### Search for the strain along [0001] under uniaxial stress that yields a specified transverse strain in CdS (wurtzite)

Runs at different values of the strain along [0001] under uniaxial stress were performed with MACE-MPA-0 in MACE 0.3.16 in order to bring the transverse strain of CdS (wurtzite) to -0.6 %, within 0.1 %. Runs are possible at -2, -1, +1 and +2 % only, and no other settings were considered.

The initial run is performed at -1 % and gives 0.3 %. Because a crystal that is stretched in one direction usually shrinks across it, and the current value is too high, the search was moved to +2 %. There, -0.6 % was obtained. Since the deviation from -0.6 % is within the tolerance, this setting was accepted and the search was terminated after two runs.